At which pressure does the volume per atom of Ba2CdGeO5 (Pmm2) come to 17.55 Å³, within 0.10 Å³? MACE-MPA-0 calculations in MACE were used to find out. Runs were restricted to 0, 3, 6 and 12 GPa.

At 3 GPa, the initial run yielded 16.89 Å³.

It was known that pressure lowers the volume per atom. As the current value was too low, the search moved to 0 GPa, which gave 17.58 Å³.

This was within the tolerance, and the search ended after two runs.